## Which share of In replaced by Bi gives InAgO2 (R-3m) the wanted maximum zone-centre vibration frequency

Target: a maximum zone-centre vibration frequency of 463.10 cm⁻¹, within 4.00 cm⁻¹, for InAgO2 (R-3m). Setting varied: share of In replaced by Bi. Method: SevenNet-0 in SevenNet. The accessible settings are limited to 0, 33.3, 66.7 and 100 %.

Starting at 0 %, the value is 545.33 cm⁻¹. The opening run, at an extreme setting, gave too high a value. That leaves settings on a single side. Next is 66.7 %, with a result of 483.37 cm⁻¹.

A straight line through the two latest results meets the target near 89 %, so the next run uses 100 % and gives 463.91 cm⁻¹. This is within the tolerance, so the search ends.